**Adjusting biaxial strain in the (0001) plane to reach a target band gap in In2SeS (P-6m2)**

A series of PBE+D3(BJ) calculations in VASP 6.6.1 was undertaken to establish the biaxial strain in the (0001) plane at which the band gap of In2SeS (P-6m2) lies within 0.030 eV of 0.523 eV. It should be noted that results can be obtained only at 0, +1, +2 and +3 %.

The initial run was made at +3 % and produced 0.000 eV. The starting setting was the most extreme one available. Its value fell short of the target. Settings on the far side do not exist, so the search moved the other way. With +2 %, the value is 0.163 eV. A straight line through the last two runs reaches the target at about -0.2 %. The nearest available setting is 0 %, which gave 0.510 eV. The tolerance is met, and the search is accordingly closed.

For reference, all runs reported so far are summarised in the table below, in order of execution.

| strain (%) | band gap (eV) |
|---|---|
| 3 | 0.000 |
| 2 | 0.163 |
| 0 | 0.510 |